## The thickness of a film with (100) faces at which FeCo2Ni2 (C2/m) reaches the wanted density of states near the Fermi level

We looked for the thickness of a film with (100) faces that brings the density of states near the Fermi level of FeCo2Ni2 (C2/m) to 1.161 states/eV per atom, with a tolerance of 0.007 states/eV per atom, using PBEsol in the unnamed code. The calculations could be done at 3.5, 7.1, 10.6 and 14.2 Å only.

The first run, at 7.1 Å, gives 1.181 states/eV per atom.

Since this is too high and we do not yet know which way the value changes, we also ran 3.5 Å, which gives 1.361 states/eV per atom.

This moved away from the target, so the next run is on the other side, at 10.6 Å: 1.163 states/eV per atom.

That is within the tolerance, so the search stops here.